At which strain along [1-100] under uniaxial stress does the volume per atom of Ga2SeS (P3m1) come to 23.21 Å³, within 0.02 Å³? We find out with SevenNet-l3i5+D3(BJ) in SevenNet. We can run the calculation only at 0, +1, +2 and +3 %.

Run one uses 0 % and yields 23.00 Å³.

Physics points the way here: stretching a crystal usually gives it more volume. With the value too low, we pick +2 %. The result is 23.20 Å³.

That is close enough to 23.21 Å³, and we stop here after two runs.